Net spin moment per atom as a selection criterion for crystals that contain palladium

Which of 13 crystals that contain palladium has a net spin moment per atom of 0.95 μB, within 0.04 μB? The net spin moment per atom is calculated with PBEsol in Quantum ESPRESSO, one candidate at a time.

The density of states near the Fermi level of each candidate is known from earlier calculations and is listed below.

| candidate | DOS within 0.2 eV of the Fermi level (states/eV per atom) |
|---|---|
| Ni3Pd2Pt3 (Pmmm) | 1.6 |
| Co3Pd2 (R-3m) | 0.9 |
| NiPd3 (C2/c) | 1.6 |
| NiPd (CsCl type) | 1.5 |
| Ni3Pd2Pt3 (P4mm) | 1.6 |
| MnPdTe2 (P-3m1) | 0.5 |
| MnCoPd3Pt3 (P-4m2) | 1.2 |
| Co5Ni4Pd (P3m1) | 1.0 |
| Mn2NiPdSb2 (R3m) | 0.3 |
| Co2Ni3Pd (P3m1) | 1.2 |
| Ni3PdPt4 (P4mm) | 1.5 |
| FeCo2Pd2 (R3m) | 1.0 |
| Ni4Pd (C2/m) | 1.6 |

For crystals that contain palladium, earlier results suggest that a higher density of states near the Fermi level usually comes with a smaller net spin moment per atom, so the choice follows that trend.

For Ni3Pd2Pt3 (P4mm), chosen first, the result is 0.45 μB.

The value is too low. Moving to a lower density of states near the Fermi level, we calculate Co5Ni4Pd, whose density of states near the Fermi level is 1.0 states/eV per atom, and obtain 1.17 μB.

A candidate with a higher density of states near the Fermi level should bring the value down. The next one is MnCoPd3Pt3, whose density of states near the Fermi level is 1.2 states/eV per atom, and it gives 0.95 μB.

After three runs, MnCoPd3Pt3 is found to meet the target with 0.95 μB.